Here's a search for the pressure at which Ba3ZrTi2O9 (Pmm2) has a volume per atom of 13.221 Å³ (tolerance 0.070 Å³). All runs are PBE, done in GPAW. Only 0, 4, 8 and 16 GPa are available as settings for the runs, so intermediate values can't be checked directly.

The first setting tried is 0 GPa, which gives 14.009 Å³. The value so far is too high. Since pressure lowers the volume per atom, the next setting to try is 4 GPa, which gave 13.598 Å³.

The linear estimate from the last two runs is about 7.7 GPa. I used the nearest available setting, 8 GPa, and got 13.255 Å³. So the answer is 8 GPa, where the value comes out at 13.255 Å³ (13.221 Å³ wanted), after three runs.